Searching crystals of space group P4/mmm that contain boron for a target volume per atom

Calculations with PBE in VASP, performed for one candidate at a time, were used to find which of 13 crystals of space group P4/mmm that contain boron has a volume per atom of 11.93 Å³, within 0.90 Å³. The table below lists the known mean atomic mass of each candidate.

\begin{tabular}{lr}
\hline
candidate & mean atomic mass (u) \\
\hline
B3Sb2P & 51.15 \\
RbReB2 & 73.32 \\
CrRuB2N & 37.74 \\
PdRu2B4 & 50.26 \\
ScBSbP3 & 45.07 \\
B6C & 10.98 \\
Ba2BCl & 80.23 \\
LiAl5B & 21.81 \\
Li2TlB & 57.27 \\
AlB2Sb3 & 68.98 \\
KRuB & 50.33 \\
SiB & 19.45 \\
InFe2B & 59.33 \\
\hline
\end{tabular}

In earlier results for crystals of space group P4/mmm that contain boron, those with a higher mean atomic mass were mostly found to have a larger volume per atom, and the candidates were selected accordingly.

We began with RbReB2, whose volume per atom comes out as 16.99 Å³.

Next, InFe2B was chosen for its lower mean atomic mass of 59.33 u, since the previous value was too high. It yields 14.59 Å³.

From the last two results, a straight line meets the target at a mean atomic mass of roughly 43.82 u. Among those left, ScBSbP3 is nearest with 45.07 u, and its result is 22.05 Å³.

For ScBSbP3, the value departs from the target despite the rule of thumb, showing that the mean atomic mass is not all that matters. We proceeded with the search. With the value above the target, we turned to LiAl5B, whose mean atomic mass is lower at 21.81 u, giving 14.88 Å³.

Following the linear estimate of about 12.24 u for the mean atomic mass, the next candidate was B6C (10.98 u), which yields 6.94 Å³.

Assuming a linear relation between the last two points, the target corresponds to a mean atomic mass of roughly 17.79 u. Among the candidates left, SiB is closest at 19.45 u, and it yields 12.04 Å³.

Since its value matches the target of 11.93 Å³ within the tolerance, this crystal is the one that was looked for.